# Share of Si replaced by Ge and the Debye temperature of Si5SnN8 (Pm): locating a target value

We want the Debye temperature of Si5SnN8 (Pm) to be 558 K, within 5 K. The question is which share of Si replaced by Ge gives this. Calculations with HSE06 in the unnamed plane-wave code answer it. Only the following settings can be computed: 40, 60, 80 and 100 %.

The first run is at 40 %. It gives 629 K. Step 2. The value from the first run is too high. That run used an end setting, so all remaining settings lie on one side of it. We take 60 % next. The result is 595 K. A linear estimate from the last two runs gives about 82 %. The nearest available setting is 80 %. There we get 557 K. This meets the target of 558 K within the tolerance. The search took three runs.